# In search of the right biaxial strain in the (0001) plane: the volume per atom of CaPd4O8 (R-3m)

For CaPd4O8 (R-3m), I searched for the biaxial strain in the (0001) plane that sets its volume per atom to 14.072 Å³, within 0.050 Å³, using MACE-MPA-0 in MACE 0.3.16. Only the following settings could be computed: -3, -1.5, 0, +1.5 and +3 %.

The first calculation, at 0 %, comes out at 14.312 Å³.

So far the value was too high. It is well established that stretching a crystal usually gives it more volume, so the next setting to try was −1.5 %, and it gave 14.063 Å³.

That result lies within the tolerance, so two runs were all it took.